KNb2BiO6 (P4/mmm): locating the pressure that yields a chosen volume per atom

This entry records a search for the pressure at which KNb2BiO6 (P4/mmm) has a volume per atom of 12.983 Å³, to within 0.030 Å³. All runs use PBE in VASP 6.6.1. No settings other than 0, 2.5, 5 and 10 GPa could be computed in this series.

The series began at 0 GPa, with a result of 13.355 Å³. The present result is too high, and because pressure lowers the volume per atom, the appropriate side of the range is clear. The next run, at 5 GPa, returned 13.004 Å³. The result at 5 GPa, 13.004 Å³, falls within the tolerance. The target of 12.983 Å³ was thus met after two runs.